Search for Tc (hcp): at what thickness of a film with (0001) faces is the mean nearest-neighbour distance equal to 2.572 Å, within 0.003 Å? Each run is a PET-OMat-S calculation in UPET. Runs are available only at 4.4, 8.8, 13.2 and 17.6 Å.

At 13.2 Å, the first run gives 2.597 Å. The value is above the target. With one run the direction is not known, so the second run is at 4.4 Å. Result: 2.548 Å.

The results at 4.4 Å and 13.2 Å bracket the target. The next run is at 8.8 Å, which lies between. Result: 2.573 Å. This meets the target of 2.572 Å. No further runs.